## A crystal with a chosen bulk modulus from among crystals of space group Cmmm that contain aluminium

Among 10 crystals of space group Cmmm that contain aluminium, we look for a bulk modulus of 125.27 GPa, allowing 4.00 GPa. Candidates are calculated one after another with PBEsol in GPAW.

From earlier calculations, the candidates have the following values of formation energy.

| candidate | formation energy (eV/atom) |
|---|---|
| YAl3N4 | -1.25 |
| Al7Ag | -0.01 |
| Al7Ru | -0.17 |
| Ti2AlGa | -0.46 |
| Al3Cu5 | -0.20 |
| TiTaAl6 | -0.37 |
| Al3Pd5 | -0.80 |
| KAl2TlH8 | -0.04 |
| Al3Sn | 0.14 |
| Al3In | 0.13 |

Among crystals of space group Cmmm that contain aluminium, a higher formation energy has mostly gone with a lower bulk modulus in earlier results. We use this to pick candidates. We start with Al7Ag, which gives 87.48 GPa. Since the value falls short, we try TiTaAl6, whose formation energy is lower at -0.37 eV/atom. It gives 125.97 GPa. This crystal fits the search, and no further candidates need to be checked.